### Finding a crystal with a chosen defect formation energy among germanium vacancies

PBEsol calculations in VASP 6.6.1, one candidate at a time, are used to find which of 16 germanium vacancies has a defect formation energy of 6.415 eV to within 0.200 eV. The table lists the outward shift of the neighbours of each candidate, taken from earlier calculations.

| candidate | crystal structure | defect | mean outward shift of neighbours (Å) |
|---|---|---|---|
| Si3GeSnC3 | Cm | Ge vacancy, cell of 31 atoms | -0.210 |
| Ti3Co3SiGe2 | P-6 | Ge vacancy (next to 6 Co and 3 Ti), cell of 26 atoms | -0.217 |
| SiGe3Sn2 | P3m1 | Ge vacancy (next to 1 Ge and 3 Si), cell of 23 atoms | -0.589 |
| Co4Si3Ge | R3 | Ge vacancy, cell of 31 atoms | -0.046 |
| Si5Ge6C | P3m1 | Ge vacancy (site 2 of 6), cell of 35 atoms | -0.442 |
| MgGeN2 | P3m1 | Ge vacancy, +2% biaxial strain in the (0001) plane, cell of 35 atoms | 0.453 |
| Si11Ge3 | R3m | Ge vacancy (next to 4 Ge), cell of 41 atoms | -0.406 |
| Si6GeSn | P-42m | Ge vacancy, cell of 31 atoms | -0.322 |
| SiGe2SnO8 | Immm | Ge vacancy, cell of 35 atoms | 0.104 |
| NiPdGe | P4/nmm | Ge vacancy, cell of 23 atoms | -0.056 |
| SiGe3 | P3m1 | Ge vacancy (site 5 of 6), cell of 31 atoms | -0.338 |
| PbGeO3 | cubic perovskite | Ge vacancy, cell of 39 atoms | 0.140 |
| Ge6Te3SeS2 | P1 | Ge vacancy (site 5 of 6), cell of 23 atoms | 0.002 |
| Pd4SiGe | P-6 | Ge vacancy (9-fold site), cell of 35 atoms | -0.100 |
| Si3Ge2 | Imm2 | Ge vacancy (next to 4 Ge), cell of 29 atoms | -0.349 |
| Ru4Si3Ge | R3 | Ge vacancy, cell of 31 atoms | -0.064 |

For germanium vacancies, earlier results link outward shift of the neighbours and defect formation energy: where the outward shift of the neighbours is larger, the defect formation energy is mostly higher as well. This sets the order of the search.

1. The first candidate is the Ge vacancy in Ru4Si3Ge. Its defect formation energy comes out as 2.536 eV.
2. The result is too low. Moving to a larger outward shift of the neighbours, the Ge vacancy in MgGeN2 at 0.453 Å gives 6.486 eV.

That is within the tolerance around the target of 6.415 eV, so this crystal is the answer. The search took two runs.